Setting the maximum zone-centre vibration frequency of PbSe (rock salt) by means of share of Pb replaced by Cd

Runs with PBEsol in VASP are used to find the share of Pb replaced by Cd at which PbSe (rock salt) reaches a maximum zone-centre vibration frequency of 85.03 cm⁻¹. A deviation of up to 4.00 cm⁻¹ is accepted. Calculations are available only at 0, 25, 50, 75 and 100 %.

At 50 %, the first run gives 130.66 cm⁻¹. The result is too high. A single run cannot show the direction. The next run is at 75 %, and it gives 150.64 cm⁻¹.

The value moved away from the target. So the search turns to 0 %, on the other side. The value there is 85.69 cm⁻¹. This is within the tolerance. The search ends here.